# Looking for a target band gap among crystals of space group Cm

The goal: among 9 crystals of space group Cm, find a band gap of 2.838 eV. Within 0.090 eV is fine. The band gap comes from PBE0, run in the unnamed plane-wave code, candidate by candidate. Structures first, then these numbers. The structures were relaxed with PBE. Here's the mean atomic mass of each candidate. That part is known already.

```
candidate    mean atomic mass (u)
Sc2Ga2InN5                   41.4
MnHgSe2                     103.4
NaLaZr2O6                    44.0
Sc2Al3BN6                    22.1
YAlIn2N4                     50.2
AlIn2BN4                     40.4
ScAlIn2N4                    44.7
Zn3Hg2PbSe6                 106.5
Zn6Al3GaO12                  33.4
```

Earlier results on crystals of space group Cm tell us something. Mean atomic masses and band gaps mostly move in opposite directions there. A higher mean atomic mass points to a smaller band gap. That guides the search.

1. The first run is NaLaZr2O6, and it gives 5.777 eV.
2. That's above the target. We go for a higher mean atomic mass: MnHgSe2, with 103.4 u. Result: 1.673 eV.
3. Below target. Next is YAlIn2N4, whose mean atomic mass is lower, at 50.2 u. We get 2.487 eV.
4. The value is too low, so we move to a lower mean atomic mass. We take ScAlIn2N4 (44.7 u) and get 2.839 eV.

This crystal fits. The search ends here.